The density of AgAu (P4/mmm) as a function of strain along [100] under uniaxial stress

The target is a density of 15.080 g/cm³ for AgAu (P4/mmm), within 0.004 g/cm³. We calculate with EAM in LAMMPS 22 Jul 2025 to locate the strain along [100] under uniaxial stress that gives it. Runs are available at -1, 0, +1 and +2 % and at no other setting.

A first calculation at +2 % gives 15.048 g/cm³. It is known that stretching a crystal usually lowers its density. As the present result is too low, the search continues with 0 % and finds 15.109 g/cm³. A straight line through the two latest points meets the target near +1.0 %. At +1 %, the closest available setting, we obtain 15.079 g/cm³. That meets the target of 15.080 g/cm³ within the tolerance, and the search stops after three runs.

The next table gives each run from the description above in its original order.

```json
[
  {"strain (%)": 2, "density (g/cm³)": 15.048},
  {"strain (%)": 0, "density (g/cm³)": 15.109},
  {"strain (%)": 1, "density (g/cm³)": 15.079}
]
```